Which of 10 crystals that contain lanthanum has a volume per atom of 15.24 Å³, within 0.60 Å³? The volume per atom is calculated with PBE in VASP, one candidate at a time.

We already know the mean atomic mass of all candidates:

```
candidate	structure	mean atomic mass (u)
LaLuSe3	P2_1/m	110.2
LaCoNi2B	Imma	65.2
LaGeSn	I-4m2	110.1
LaCoP	P2_13	76.3
RbLaZr2O6	P4/mmm	50.3
LaY4Mg5	P4/mmm	61.6
La2VFe16	R3m	64.3
LaCoSO2	Pmm2	52.4
LaLuS3	P3m1	82.0
La2Ni7As4	Pmn2_1	76.0
```

Among crystals that contain lanthanum, a higher mean atomic mass mostly goes with a larger volume per atom, according to earlier results. This helps us choose the next candidate.

The first candidate is LaCoNi2B, and its volume per atom comes out as 14.37 Å³.

Too low. We therefore choose La2Ni7As4, whose mean atomic mass is higher (76.0 u), and find 15.59 Å³.

Since this crystal meets the target, the search is finished after two runs.